At which biaxial strain in the (0001) plane does the density of BaAlGe (P-6m2) reach 4.69 g/cm³, within 0.01 g/cm³? This section answers the question with PBEsol calculations in SIESTA 5.4.2. Calculations are available only at 0, +0.75, +1.5 and +2.25 %.

Beginning at 0 %, the calculation returns 4.74 g/cm³.

So far the value is too high. It is known that stretching a crystal usually lowers its density. The next run accordingly used +0.75 % and obtained 4.69 g/cm³. This satisfies the tolerance around the target 4.69 g/cm³, and the search concludes after two runs.